## A chosen effective electron mass sought among crystals of four elements

Calculations with PBE+D3(BJ) in SIESTA, one candidate at a time, look for an effective electron mass of 0.31 mₑ within 0.03 mₑ among 13 crystals of four elements. Below are the minimum direct gaps of all candidates, as calculated earlier.

| candidate | structure | minimum direct gap (eV) |
|---|---|---|
| Mg6Te4SeS | C222 | 2.31 |
| MgZn3Te2S2 | P3m1 | 0.62 |
| CsSnI2Cl | Pmmm | 1.81 |
| HgPbTeSe | P3m1 | 0.71 |
| MgZn3TeS3 | P3m1 | 0.45 |
| CuAgIBr | R3m | 1.04 |
| NaAgGeS3 | P2_1 | 1.43 |
| Ga4TeSe2S | P3m1 | 0.40 |
| LiAgGeS3 | P2_1 | 1.66 |
| Na2Zn2SeC | P4mm | 0.87 |
| KSr2AsCl2 | P-6m2 | 0.73 |
| Cs2InAgF6 | Fm-3m | 2.00 |
| Li2Bi2SO3 | Imm2 | 1.88 |

In earlier results for crystals of four elements, minimum direct gaps and effective electron masses mostly rise together: a larger minimum direct gap usually means a larger effective electron mass. This guides the choice.

The first candidate, MgZn3Te2S2, gives 0.14 mₑ. Since the target is undershot, the next candidate is CuAgIBr, whose minimum direct gap is larger at 1.04 eV, and it returns 0.19 mₑ. A straight line through the last two results puts the target at a minimum direct gap of about 2.05 eV. Nearest among those left is Cs2InAgF6 (2.00 eV), giving 0.42 mₑ. By a straight line through the last two results, the target lies near a minimum direct gap of 1.54 eV. NaAgGeS3, at 1.43 eV, comes nearest and gives 0.29 mₑ. This crystal is the one looked for, and the search ends here.